### Searching among crystals of four elements for a chosen band gap

Which of 10 crystals of four elements has a band gap of 1.912 eV, within 0.060 eV? The band gap is calculated with B3LYP in PySCF, one candidate at a time. Relaxation of the crystal structures preceded these calculations and was carried out with PBEsol.

Each candidate's mean atomic mass is known from the outset and appears in the table below.

| candidate | structure | mean atomic mass (u) |
|---|---|---|
| ZnCdTeSe | Pmm2 | 96 |
| Al2InAs2P | I-4m2 | 58 |
| AlGaIn2Sb4 | P-42m | 102 |
| Al4Sb2AsP | Pmm2 | 57 |
| ZnCu2GeSe4 | I-42m | 73 |
| ScAl2GaN4 | P4mm | 28 |
| Ga3SbAsP | P3m1 | 73 |
| ScAl2InN4 | P4mm | 34 |
| GeSnTeS | R3m | 88 |
| K3BaSe2Cl | P4/mmm | 64 |

Previous results for crystals of four elements reveal that the mean atomic mass and the band gap tend to move in opposite directions, those with a higher mean atomic mass mostly having a smaller band gap. This helps to narrow the search. Beginning with GeSnTeS, the band gap is found to be 0.925 eV. Too low, then. Moving to a lower mean atomic mass leads to Al4Sb2AsP (57 u), for which the calculation returns 1.932 eV. With this value close to 1.912 eV, the search has found its crystal after two runs.